Calculations with the unnamed plane-wave code at the r2SCAN level are employed to determine the biaxial strain in the (001) plane at which the static permittivity of TiO2 (P4_2/mnm) equals 405.5 within 20.0. Only the settings -1, -0.5, 0 and +0.5 % are accessible to the calculations, which restricts the comparison to these points.

At 0 %, the initial calculation yields 466.0.

This value is too high, and since a single run cannot show which direction to take, a second run is made at -0.5 %, giving 349.7. The search thus closed without success. Between the adjacent settings -0.5 % and 0 % the result passes through the target of 405.5, yet neither of them lies within the tolerance. The nearer is -0.5 %, which gives 349.7, and linear interpolation between the two results points to a setting of about -0.26 %.